A search over crystals of space group P3m1 for a chosen density

We search 11 crystals of space group P3m1 for a density of 6.018 g/cm³, allowing a deviation of 0.200 g/cm³. The calculations, one candidate at a time, use optB88-vdW in SIESTA. For each candidate we already know the mean atomic mass, as listed below.

| candidate | mean atomic mass (u) |
|---|---|
| Mg3HgSeS3 | 56.1 |
| In4SbAs3 | 100.7 |
| HfNbSi2C4 | 47.0 |
| Al4Te2SeS | 59.3 |
| Al2InN3 | 35.1 |
| Al2GaSb2As | 73.7 |
| MgZnO2 | 30.4 |
| ZrHgCO | 80.0 |
| HfSiC2 | 57.6 |
| PtTeSe | 133.9 |
| SnPbCO | 88.5 |

Since earlier results for crystals of space group P3m1 show that those with a higher mean atomic mass mostly have a higher density, we let the mean atomic mass guide our choice.

We begin the search with HfSiC2, obtaining a density of 7.101 g/cm³.

Since we are above the target, the next candidate should have a lower mean atomic mass. We choose HfNbSi2C4, whose mean atomic mass is 47.0 u, and get 5.990 g/cm³.

This is the crystal we wanted, found after two runs.